**Which of the crystals that contain mercury has the wanted band gap**

The question is which of 16 crystals that contain mercury has a band gap of 0.93 eV, within 0.07 eV. The band gap is calculated for one candidate at a time, with GLLB-SC in GPAW. The geometries come from an earlier relaxation with PBEsol, a separate method.

The table below lists the mean atomic mass of each candidate. These values are already known.

```json
[
  {"candidate": "ZnHgSnSe4", "structure": "I-4", "mean atomic mass (u)": 100},
  {"candidate": "Mg5HgTe2Se3S", "structure": "Cm", "mean atomic mass (u)": 71},
  {"candidate": "Hg2TeSe", "structure": "P2", "mean atomic mass (u)": 152},
  {"candidate": "MgCd2HgSe2S2", "structure": "Pm", "mean atomic mass (u)": 84},
  {"candidate": "Zn2CdHgS4", "structure": "Cm", "mean atomic mass (u)": 72},
  {"candidate": "Zn3HgSeS3", "structure": "P3m1", "mean atomic mass (u)": 71},
  {"candidate": "ZnCd2HgS4", "structure": "P-4m2", "mean atomic mass (u)": 77},
  {"candidate": "SrHgO2", "structure": "R-3m", "mean atomic mass (u)": 80},
  {"candidate": "Ca2MgHgI2N2", "structure": "Cmm2", "mean atomic mass (u)": 73},
  {"candidate": "HgSe", "structure": "P3_121", "mean atomic mass (u)": 140},
  {"candidate": "Cd2HgSeS2", "structure": "I-4m2", "mean atomic mass (u)": 95},
  {"candidate": "Cd7HgTe8", "structure": "Cm", "mean atomic mass (u)": 126},
  {"candidate": "Zn2HgS3", "structure": "P3m1", "mean atomic mass (u)": 71},
  {"candidate": "Cd2HgS3", "structure": "P3m1", "mean atomic mass (u)": 87},
  {"candidate": "ZnHgS2", "structure": "P-4m2", "mean atomic mass (u)": 83},
  {"candidate": "Zn3Cd2HgTe6", "structure": "P3m1", "mean atomic mass (u)": 116}
]
```

Earlier results for crystals that contain mercury help here. In them, mean atomic mass and band gap mostly move in opposite directions. The choice of candidate follows from this.

The search begins with Cd2HgS3, which gives 1.31 eV. The value lies above the target. So the next candidate should have a higher mean atomic mass. We take ZnHgSnSe4, whose mean atomic mass is 100 u. The result is 1.50 eV. The result for ZnHgSnSe4 is further from the target than before. This runs against the rule of thumb. Other factors besides the mean atomic mass play a part. The search continues. Since the result is too high, the next candidate has a higher mean atomic mass. It is Zn3Cd2HgTe6, whose mean atomic mass is 116 u. The calculation gives 0.92 eV. This is within the tolerance of the target. This crystal is the one we were looking for.